In this example we had 13 crystals of three elements and wanted to find one with a refractive index of 2.289, within 0.100. We calculated the refractive index with AM05 in VASP, one candidate at a time. Before starting, we collected the minimum direct gap of every candidate from earlier calculations, as shown in the following table.

```json
[
  {"candidate": "Be4S3O (P-43m)", "minimum direct gap (eV)": 2.40},
  {"candidate": "LiAgF2 (P6_3/mmc)", "minimum direct gap (eV)": 2.04},
  {"candidate": "TiPdGe (half-Heusler)", "minimum direct gap (eV)": 1.52},
  {"candidate": "HfGeO4 (I-4m2)", "minimum direct gap (eV)": 3.32},
  {"candidate": "MgTiO3 (P4mm)", "minimum direct gap (eV)": 3.16},
  {"candidate": "Rb2PdC2 (P-3m1)", "minimum direct gap (eV)": 1.53},
  {"candidate": "Sr2SiO4 (I4/mmm)", "minimum direct gap (eV)": 4.64},
  {"candidate": "HfPdGe (half-Heusler)", "minimum direct gap (eV)": 1.50},
  {"candidate": "SrSiO3 (cubic perovskite)", "minimum direct gap (eV)": 3.63},
  {"candidate": "AlAgS2 (P3m1)", "minimum direct gap (eV)": 1.93},
  {"candidate": "Mg3ZnTe4 (P-43m)", "minimum direct gap (eV)": 1.89},
  {"candidate": "K2MgH4 (I4/mmm)", "minimum direct gap (eV)": 3.77},
  {"candidate": "LiAgF2 (P3m1)", "minimum direct gap (eV)": 1.87}
]
```

We used a trend seen in earlier results for crystals of three elements: those with a larger minimum direct gap mostly had a lower refractive index. This guided which candidate we picked. As the first candidate we took TiPdGe. The result was 4.643. Since the value was too high, the next candidate needed a larger minimum direct gap. We took K2MgH4 (3.77 eV), which gave 1.799. A straight line through the last two results put the target at a minimum direct gap of about 3.38 eV. Of the candidates left, HfGeO4 came nearest (3.32 eV), and it gave 2.049. Using a linear estimate from the last two results, we expected the target at a minimum direct gap of about 2.89 eV. Among the remaining candidates, MgTiO3 was nearest, at 3.16 eV. It gave 2.021. Here the rule of thumb failed: the result for MgTiO3 was further from the target than before. Other things besides the minimum direct gap played a part, so we went on. We were below the target. Following the rule of thumb, we tried Be4S3O, whose minimum direct gap of 2.40 eV is smaller. The result was 2.287. Its result fell within the tolerance of the target, and we ended the search after five runs.